The goal is a maximum zone-centre phonon frequency without LO shift of 3204 cm⁻¹, within 20 cm⁻¹, among 9 crystals that contain oxygen. Each candidate is calculated in turn, using PET-MAD-S 1.6+D3(BJ) in UPET 0.3.1. The table below lists the mean atomic mass of each candidate, which is already known.

```
candidate         structure  mean atomic mass (u)
BaZrO3     cubic perovskite                    55
SnO2                 rutile                    50
AlGaO3                  R-3                    29
LiTaO3                  R-3                    47
SiO2                 P6_222                    20
NbVO5                Pmn2_1                    32
H10C14SNO            P2_1/c                     9
LiBiTeO6               Imma                    49
NaTaO3                  R-3                    50
```

The choice is guided by earlier results for crystals that contain oxygen: where the mean atomic mass is higher, the maximum zone-centre phonon frequency without LO shift is mostly lower.

First up is SnO2: 767 cm⁻¹. The value lies below the target. Next is H10C14SNO, whose mean atomic mass of 9 u is lower, and it gives 3214 cm⁻¹. Here the search ends, since this is the crystal that was looked for.